**Search over biaxial strain in the (001) plane for the target density of Ba2ZrSnO6 (Fm-3m)**

This search looks for the biaxial strain in the (001) plane at which the density of Ba2ZrSnO6 (Fm-3m) comes to 6.464 g/cm³, within 0.010 g/cm³, using PBE in VASP. For this question, the workflow performs runs at -1, 0, +1 and +2 % and at no intermediate setting.

Starting at +2 %, the calculation gives 6.289 g/cm³. The current result is too low, and stretching a crystal usually lowers its density. The next run therefore uses +1 % and yields 6.378 g/cm³. The last two runs, joined by a straight line, point to roughly 0.0 %. At 0 %, the nearest available setting, the result is 6.466 g/cm³. This lies within the tolerance of the target, so the search ends here.